This search goes through 15 crystals of space group R3m one at a time, calculating the minimum direct gap with HSE06+D3(BJ) in VASP, until one reaches 1.412 eV within 0.100 eV. Before these calculations, all structures were relaxed with PBE.

The mean atomic mass is available for all the candidates, as follows.

\begin{tabular}{lr}
\hline
candidate & mean atomic mass (u) \\
\hline
Ga5As2P3 & 59.1 \\
ZnCdTeSe & 96.1 \\
ZnPbTeSe & 119.8 \\
RbK3Te4Se & 88.0 \\
RbK3SeO4 & 38.4 \\
Si4PbC5 & 38.0 \\
Al4AsP3 & 34.5 \\
CdHgTeSe & 129.9 \\
ZnGeN2 & 41.5 \\
AlInAsP & 61.9 \\
AgBiAsI & 129.7 \\
Al2SbAs & 62.7 \\
ZnCdTe2 & 108.2 \\
Si4SnC5 & 29.1 \\
AlInSbAs & 84.6 \\
\hline
\end{tabular}

For crystals of space group R3m, earlier data show a smaller minimum direct gap mostly accompanying a higher mean atomic mass. That trend informs which candidate comes next.

The calculation for AlInSbAs, the first candidate, gives 0.602 eV.

Below target, hence a candidate with a lower mean atomic mass: Ga5As2P3, with 59.1 u, giving 1.715 eV.

By a linear estimate the target sits at a mean atomic mass of about 66.0 u, so the next candidate is Al2SbAs, with 62.7 u, the nearest of those left. Result: 1.059 eV.

That is too low, so a crystal with a lower mean atomic mass is next: AlInAsP, whose mean atomic mass is 61.9 u. It gives 1.387 eV.

This is the crystal we were looking for, so the search stops here.